# Searching crystals of four elements for a target longitudinal speed of sound

The question is which of 11 crystals of four elements has a longitudinal speed of sound of 4.22 km/s, within 0.20 km/s. The longitudinal speed of sound is calculated with PBEsol in VASP, one candidate at a time.

For reference, the table gives the mean nearest-neighbour distance of all candidates. The numbers are from earlier calculations.

```
candidate,structure,mean nearest-neighbour distance (Å)
CsSnI2Cl,P4/mmm,3.163
Al2BAs2P,I-4m2,2.257
SrCaOsH6,F-43m,1.921
KLiHgTe2,I-4m2,3.030
Si2GeSnO8,Pm,1.835
Sr2HfPbO6,Fm-3m,2.224
Rb2KTaO8,I-42m,1.857
LiGa2CuTe4,I-4,2.593
KLiMnS2,I-4m2,2.605
Ta2NbCN2,P3m1,2.211
LiAgSnN2,P-4m2,2.158
```

Earlier results for crystals of four elements show a trend. Those with a larger mean nearest-neighbour distance mostly have a lower longitudinal speed of sound. This trend guides the choice of candidates.

The first candidate is Si2GeSnO8. Its longitudinal speed of sound comes out as 8.83 km/s.

The value exceeds the target. The search moves to a larger mean nearest-neighbour distance. KLiHgTe2 has 3.030 Å and gives 2.43 km/s.

The last two results, joined by a straight line, suggest a mean nearest-neighbour distance of about 2.696 Å. KLiMnS2 is nearest among those left, at 2.605 Å. It gives 4.34 km/s.

This crystal meets the target. No further candidates were checked.